**How to set the share of S replaced by Se so that SiS2 (CdI2 type) reaches a chosen density**

To find the share of S replaced by Se that brings the density of SiS2 (CdI2 type) to 3.335 g/cm³ (within 0.100 g/cm³), I ran a series of PET-OMat-S+D3(BJ) calculations with UPET. The choice is limited to 0, 25, 50, 87.5 and 100 %, so any answer has to be one of those.

I started at 87.5 %, which gives 4.565 g/cm³. Too high, but a single run doesn't show the trend. A second run at 100 % gives 4.801 g/cm³. Drawing a straight line through the last two points puts the target near 22 %. The closest setting I can use is 25 %, and it gives 3.378 g/cm³. That meets the target within the tolerance, and the search ends here.